### Picking, from films with (100) faces, a crystal with a chosen ionisation energy

Using VASP and PBEsol, the ionisation energy of 16 films with (100) faces is calculated candidate by candidate until one reaches 6.6 eV within 0.1 eV.

The mean nearest-neighbour distance of each candidate is known from earlier calculations and is listed in the table below.

```json
[
  {"candidate": "SnPb2TeSe2(100)", "crystal structure": "Immm", "film": "4.3 Å", "mean nearest-neighbour distance (Å)": 2.8327},
  {"candidate": "Al2GaN3(100)", "crystal structure": "Cmc2_1", "film": "14.1 Å", "mean nearest-neighbour distance (Å)": 1.8688},
  {"candidate": "Al2Ga2P3Cl3(100)", "crystal structure": "C2", "film": "5.1 Å", "mean nearest-neighbour distance (Å)": 2.3505},
  {"candidate": "BaSrHfTiO6(100)", "crystal structure": "I-4", "film": "8.5 Å", "mean nearest-neighbour distance (Å)": 2.0512},
  {"candidate": "ZrO2(100)", "crystal structure": "P4_2/nmc", "film": "10.8 Å", "mean nearest-neighbour distance (Å)": 2.0299},
  {"candidate": "Ga3As2P(100)", "crystal structure": "Pmn2_1", "film": "7.9 Å", "mean nearest-neighbour distance (Å)": 2.3841},
  {"candidate": "CsCSN(100)", "crystal structure": "Pnma", "film": "7.9 Å", "mean nearest-neighbour distance (Å)": 1.7844},
  {"candidate": "HfGeO4(100)", "crystal structure": "I-4m2", "film": "3.8 Å", "mean nearest-neighbour distance (Å)": 1.8639},
  {"candidate": "MgSiO3(100)", "crystal structure": "C2/m", "film": "15.5 Å", "mean nearest-neighbour distance (Å)": 1.7751},
  {"candidate": "Al2BAsP2(100)", "crystal structure": "Imm2", "film": "9.2 Å", "mean nearest-neighbour distance (Å)": 2.1103},
  {"candidate": "MgZnCdO3(100)", "crystal structure": "Imm2", "film": "6.7 Å", "mean nearest-neighbour distance (Å)": 1.9562},
  {"candidate": "Hg5Te4S(100)", "crystal structure": "Imm2", "film": "9.1 Å", "mean nearest-neighbour distance (Å)": 2.6626},
  {"candidate": "GaB2N3(100)", "crystal structure": "Imm2", "film": "5.4 Å", "mean nearest-neighbour distance (Å)": 1.5577},
  {"candidate": "Zn5TeS4(100)", "crystal structure": "I-4m2", "film": "3.9 Å", "mean nearest-neighbour distance (Å)": 2.2673},
  {"candidate": "KCuS2(100)", "crystal structure": "Cmcm", "film": "5.4 Å", "mean nearest-neighbour distance (Å)": 2.3878},
  {"candidate": "BaZnAsF(100)", "crystal structure": "P4/nmm", "film": "4.2 Å", "mean nearest-neighbour distance (Å)": 2.4842}
]
```

Earlier results for films with (100) faces show that those with a larger mean nearest-neighbour distance mostly have a lower ionisation energy. This guides the choice of the next candidate. A first calculation on BaZnAsF(100) returns 3.9 eV. As the value falls short of the target, the next candidate should have a smaller mean nearest-neighbour distance. This is MgSiO3(100), at 1.7751 Å, which gives 6.5 eV. Since this crystal meets the target, the search is complete after two runs.